Calculations with optB88-vdW in CP2K 2026.2 are used to locate the biaxial strain in the (10-10) plane at which the minimum direct gap of Si3Ge3N8 (R3) reaches 2.8 eV to within 0.1 eV. Relaxation of the crystal structures had been carried out earlier, with PBE. Runs are limited to -1.2, 0, +1.2 and +2.4 %, and no intermediate settings are available.

Starting at -1.2 %, we obtain 3.1 eV.

A value that is too high at the outermost setting leaves only one direction for the search. The next run therefore used +1.2 %, and the value obtained was 2.8 eV.

The target value is thus reached within the tolerance, and the search ends at this point.